At which thickness of a film with (11-20) faces does Zr2AuIrSn2 (R3m) have a surface energy of 1.851 J/m², to within 0.003 J/m²? We address this with PBEsol calculations in the unnamed code. Only the settings 4.5, 6.8, 9 and 11.3 Å were available for the runs.

The starting point is 6.8 Å. It gives 1.845 J/m².

The value is too low. A single run cannot show the trend, so we also run at 4.5 Å. That gives 1.679 J/m².

That step led away from the target. So the next setting is 9 Å, in the opposite direction. The result is 1.852 J/m².

The tolerance is met, and the search stops after three runs.